This search concerns CdCu2SnSe4 (I-42m). We want the pressure at which its mean nearest-neighbour distance is 2.425 Å, within 0.002 Å. All runs use r2SCAN in VASP. You can run the calculation at 0, 1, 2 and 4 GPa, but at no other setting.

The first run is at 0 GPa. It gives 2.473 Å. With 2 GPa we get 2.446 Å. We chose this setting because the last value was too high and pressure usually brings the atoms closer together. A straight line through the last two points crosses the target near 3.6 GPa. The closest setting we can run is 4 GPa. It gives 2.424 Å. We are close enough to 2.425 Å now, so we stop. In total we made three runs.

The following table gives each run from the steps above, in the order they were made.

| pressure (GPa) | mean nearest-neighbour distance (Å) |
|---|---|
| 0 | 2.473 |
| 2 | 2.446 |
| 4 | 2.424 |